At what biaxial strain in the (0001) plane does Si11GeC2 (R3m) reach a mean nearest-neighbour distance of 2.172 Å, to within 0.002 Å? Calculations with PET-OMat-S in UPET answer this. Only the settings -2.4, -1.2, 0, +1.2 and +2.4 % are available for runs.

The search begins with a run at +1.2 %, giving 2.184 Å. So far the result is too high, and we know that stretching a crystal usually moves its atoms apart. That points to 0 % as the next setting. It gives 2.173 Å. That is within the tolerance, and the search is complete.